At which pressure does the mean nearest-neighbour distance of K6Si2O7 (P2_1/c) reach 1.9713 Å, within 0.0060 Å? This is answered with MACE-MPA-0 calculations in MACE. Calculations can be carried out only at the following settings: 0, 4, 8 and 16 GPa.

A first run at 0 GPa yields 2.0814 Å. So far the result is too high, and pressure usually brings the atoms closer together. This points to 4 GPa as the next setting, which yields 2.0390 Å. Next, a linear estimate through the last two runs gives about 10.4 GPa, so the run is made at 8 GPa, the nearest available. It gives 2.0105 Å. The last two runs, joined by a straight line, put the target near 13.5 GPa. 16 GPa is the closest available setting and gives 1.9689 Å. This is within the tolerance of the target, and the search ends.